Among 9 sheets that contain niobium, we search for an in-plane Young's modulus of 120 N/m, with a tolerance of 2 N/m. The in-plane Young's modulus is calculated for one candidate after another, with PBEsol in the unnamed code.

The following table gives the mean nearest-neighbour distance of every candidate, taken from earlier calculations.

```
candidate  mean nearest-neighbour distance (Å)
NbWSe4                                    2.54
NbSnS4                                    2.49
NbWS4                                     2.41
Nb3SnS8                                   2.47
NbWTe4                                    2.73
ZrNbSnSe6                                 2.62
NbMoTe4                                   2.73
NbSn3S8                                   2.52
NbWTe3S                                   2.56
```

Among sheets that contain niobium, a larger mean nearest-neighbour distance mostly goes with a lower in-plane Young's modulus. This is known from earlier results. It guided my choice.

First we calculate Nb3SnS8. It gives 68 N/m. Since the result is too low, we look for a smaller mean nearest-neighbour distance. NbWS4 has 2.41 Å. Its result is 120 N/m. It meets the target within the tolerance. The search needed two runs to find this crystal.